Starting from 9 crystals that contain ruthenium, candidates were calculated one by one with MS0 in VASP to find one with a density of states near the Fermi level of 0.959 states/eV per atom, within 0.040 states/eV per atom.

Earlier calculations had already given the mean nearest-neighbour distance for every candidate, as shown in the following table.

```
candidate          mean nearest-neighbour distance (Å)
HfRu2Si2 (I4/mmm)                                2.467
VRu (CsCl type)                                  2.588
Ru3W (P6_3/mmc)                                  2.676
NbRu3 (P6_3/mmc)                                 2.697
RuMo (CsCl type)                                 2.681
Al2CuRu (Cmme)                                   2.531
IrRu3 (P6_3/mmc)                                 2.641
TiRu (CsCl type)                                 2.658
Ru3Mo (P6_3/mmc)                                 2.671
```

In earlier results for crystals that contain ruthenium, those with a larger mean nearest-neighbour distance mostly also had a higher density of states near the Fermi level, and this trend guided the search.

First, Ru3W was calculated, giving 1.012 states/eV per atom. The value exceeded the target, so the search moved to a smaller mean nearest-neighbour distance, taking Ru3Mo (2.671 Å). It gave 0.962 states/eV per atom. With this, the crystal matching 0.959 states/eV per atom had been found, after two runs.